## Finding the biaxial strain in the (10-10) plane that gives BaO (NiAs type) a chosen mean nearest-neighbour distance

The biaxial strain in the (10-10) plane is adjusted until the mean nearest-neighbour distance of BaO (NiAs type) lies within 0.003 Å of 2.640 Å. Each run uses LDA as implemented in SIESTA 5.4.2. Only the settings -3, -2, -1 and 0 % are accessible in the calculations.

The first run, at 0 %, gives 2.693 Å. The last result was too high. The correction follows from the fact that stretching a crystal usually moves its atoms apart. The next run was made at −1 %. This gave 2.676 Å. A linear estimate from the last two results points to about −3.1 %. The run at −3 %, the closest available setting, gives 2.642 Å. The target was 2.640 Å, and this result lies within the tolerance. The search therefore ends.

All runs are collected in the following table. They appear in the order in which they were carried out.

\begin{tabular}{lr}
\hline
strain (\%) & mean nearest-neighbour distance (Å) \\
\hline
0 & 2.693 \\
-1 & 2.676 \\
-3 & 2.642 \\
\hline
\end{tabular}